**On the shear strain between [010] and [100] required for a prescribed band gap of Sc6InN7 (C2/m)**

At which shear strain between [010] and [100] does the band gap of Sc6InN7 (C2/m) attain 0.56 eV, within a tolerance of 0.01 eV? This question is addressed by PBE calculations in Quantum ESPRESSO. In the present work, only the settings 0, +2.25, +4.5 and +6.75 % were accessible to calculation.

At 0 %, the first result is 0.63 eV.

A result that is too high at the outermost setting leaves only one direction open. The subsequent run therefore used +2.25 %, for which the value was 0.57 eV.

The value thus meets the target of 0.56 eV within the stated tolerance, and the search ends here after two runs.